Which of 16 crystals of three elements has a mean nearest-neighbour distance of 2.789 Å, within 0.040 Å? To find out, we calculate the mean nearest-neighbour distance with r2SCAN+rVV10 in VASP 6.6.1, one candidate at a time. The table below gives the mean atomic mass, which is known for all candidates:

```
candidate  structure  mean atomic mass (u)
Ni2PdSn      Heusler                 85.63
AlB2N3            Cm                 15.10
GeSnO2          Imma                 55.83
KIn9Co2       P6/mmm                 99.20
Al3SbAs2        P3m1                 58.76
Sc4GeTe7       P-3m1                 95.47
ScAlN2         P-4m2                 24.99
TaMoTe4         P2/m                131.22
NbW3Se8         Pmm2                106.35
K2BrCl          R-3m                 48.39
Nb2Al3Pt    P6_3/mmc                 76.97
HfSnO3           R-3                 69.04
CoBiS3          C2/m                 72.82
SiPb5O8          P-1                 85.15
Ta2VP3           P-6                 84.29
SrFeO2        P4/mmm                 43.87
```

The choice is guided by a pattern seen earlier in crystals of three elements. Those whose mean atomic mass is higher mostly have a larger mean nearest-neighbour distance. The first candidate is CoBiS3, with a mean nearest-neighbour distance of 2.312 Å. The result is below the target, so we turn to a crystal with a higher mean atomic mass, namely NbW3Se8 (106.35 u), which gives 2.541 Å. That falls short of the target, which points to a higher mean atomic mass. The choice is TaMoTe4, with a mean atomic mass of 131.22 u, and it comes out at 2.756 Å. With this result, the search is over: this is the crystal we wanted, found after three runs.